Setting the Young's modulus of SiGe (zinc blende) by varying the share of Ge replaced by C

This part of the report searches for the share of Ge replaced by C that gives SiGe (zinc blende) a Young's modulus of 140.7 GPa, within 6.0 GPa, based on calculations with PBEsol in SIESTA 5.4.2. Only the settings 0, 25, 75 and 100 % were available for the runs.

A first run was made at 75 % and gave 266.3 GPa. Because the value is too high and the direction is not yet known, the next run was made at 25 %, and it gives 158.7 GPa. Because the last step was in the right direction but too small, 0 % was tried next, further along, and it gives 143.4 GPa. This is close enough to the target of 140.7 GPa, so the search ended after three runs.